### Screening point defects in crystals that contain nitrogen for a target maximum gap near the Fermi level

Goal: one of 13 point defects in crystals that contain nitrogen with a maximum gap near the Fermi level of 1.85 eV, within 0.09 eV. Candidates are calculated singly with r2SCAN in GPAW. Earlier calculations provide the change in volume per atom for all candidates, as follows.

```
candidate	crystal structure	defect	change in volume (%)
Si2GeN4	P2_1/m	C-doped, cell of 28 atoms	1.339
InAlN2	Pna2_1	12.5% O	1.513
ZnSiN2	R-3m	Al-doped, cell of 28 atoms	0.511
Mg4Si2GeSnN8	P1	Sb-doped, cell of 32 atoms	3.951
MgSiN2	Pna2_1	25% Sb	8.721
Sn3N4	Fd-3m	Ce-doped, cell of 28 atoms	2.667
Si3Ge3N8	P-6	Sb-doped, cell of 28 atoms	3.958
Zn2SiSnN4	Pc	25% Al	0.731
SiGe5N8	I-4	12.5% O	3.202
SiGeSnN4	Imma	Sb-doped, cell of 28 atoms	3.161
LuYN2	P-3m1	16.7% S	6.721
Al5GaN6	P3m1	20% Si	0.083
Hf3N4	I-43d	Ge-doped, cell of 28 atoms	5.116
```

Earlier results for point defects in crystals that contain nitrogen show that those with a larger change in volume per atom mostly have a smaller value of maximum gap near the Fermi level. I use this to choose the next candidate. My first run is for Al-doped ZnSiN2, and the result is 2.80 eV. Above the target. A crystal with a larger change in volume per atom comes next, Sb-doped SiGeSnN4 with 3.161 %, giving 2.13 eV. Linear estimate from the last two runs: a change in volume per atom of about 4.268 %. Of those left, Sb-doped Si3Ge3N8 (3.958 %) is nearest and gives 1.90 eV. With this crystal the search is complete after three runs.